Finding the pressure that gives CoCu (Cmmm) a chosen lattice parameter a

Our task is to find the pressure at which CoCu (Cmmm) has a lattice parameter a of 2.6427 Å, within 0.0010 Å. Calculations with MACE-MPA-0, run in MACE, will answer it. The choice is restricted to 0, 5, 10 and 20 GPa, since these are the only settings at which a run can be made.

The search opens with a run at 0 GPa, which gives 2.6505 Å. So far the value is too high. Physics gives a clear hint here: pressure usually shortens the lattice parameters. Following that hint, we move to 5 GPa and obtain 2.6422 Å. The search is finished, since this value is close enough to 2.6427 Å. It took two runs.